Goal: an electron affinity of 3.469 eV for Ge (diamond), within 0.020 eV, by adjusting the thickness of a hydrogen-capped film with (001) faces. Calculations: PBE, PySCF 2.15.1. The crystal structures were relaxed with PBEsol before these calculations. I have 5.7, 7.1, 8.5 and 10 Å to choose from when setting up runs, and nothing in between.

At 8.5 Å the result is 3.632 eV. That is too high, and one run does not show which way to go, so I tried 7.1 Å. It gives 3.482 eV. That is close enough to 3.469 eV, so I ended the search here.